We searched 14 crystals that contain indium for one with a formation energy of −0.6968 eV/atom, within 0.1000 eV/atom, calculating the formation energy of each candidate in turn with SCAN in VASP 6.6.1. The volume per atom of each candidate was already known from earlier calculations and is listed below.

```
candidate           volume per atom (Å³)
Al3GaIn4N8 (Cm)                     13.0
AlGaInP3 (Imm2)                     21.9
GaInSb2 (P3m1)                      31.7
In4Sb3P (P-43m)                     32.2
In3BN4 (P3m1)                       13.2
Ga3InAs4 (P-4m2)                    24.0
NaInF4 (R-3m)                       12.5
InAs (zinc blende)                  28.2
Y2Sc5InN8 (C222)                    12.4
Lu3InC (Pm-3m)                      21.2
InBAsP (Pmn2_1)                     18.8
AlInO3 (I4/mcm)                      9.8
AlGa2In3P6 (P31m)                   22.8
Al2InAsP2 (I-4m2)                   22.8
```

Earlier results for crystals that contain indium showed that those with a larger volume per atom mostly had a higher formation energy, and this guided the choice of candidates.

Y2Sc5InN8 was taken first, and its formation energy came out at −1.8339 eV/atom. That was too low, so a crystal with a larger volume per atom came next: Lu3InC, whose volume per atom was 21.2 Å³. It gave −0.7235 eV/atom. This was the crystal we had been looking for, and the search ended there.